This entry documents a search for the pressure at which Ge5Sn3 (P3m1) attains a volume per atom of 27.284 Å³ (tolerance 0.040 Å³), using GFN1-xTB in tblite. Calculations are available only at the following settings: 0, 0.5, 1 and 2 GPa.

The first run, at 2 GPa, gives 26.677 Å³. As pressure lowers the volume per atom, and the value obtained so far was too low, the search continued with 1 GPa. The result was 27.091 Å³. A linear estimate from the last two results places the target near 0.53 GPa. The closest setting, 0.5 GPa, gives 27.311 Å³. With this result the target of 27.284 Å³ is met within the tolerance, and the search ends.

A complete list of the runs described above follows, arranged in the order of execution.

<table>
<tr><th>pressure (GPa)</th><th>volume per atom (Å³)</th></tr>
<tr><td>2</td><td>26.677</td></tr>
<tr><td>1</td><td>27.091</td></tr>
<tr><td>0.5</td><td>27.311</td></tr>
</table>